We seek the share of Al replaced by Ge at which Al2O3 (C2/m) has a gap between filled and empty levels of 0.55 eV, within 0.06 eV. The answer comes from r2SCAN calculations in the unnamed code. A separate relaxation with PBE gave the crystal structures used here. We can compute results at 0, 8.33, 12.5 and 25 %, and at no other setting.

The first run, at 25 %, gives 0.00 eV. The search started from an extreme setting. That run gave a value that was too low. All remaining settings therefore lie on one side. The next choice was 8.33 %, which gave 0.55 eV. This meets the target of 0.55 eV within the tolerance. The search ends after two runs.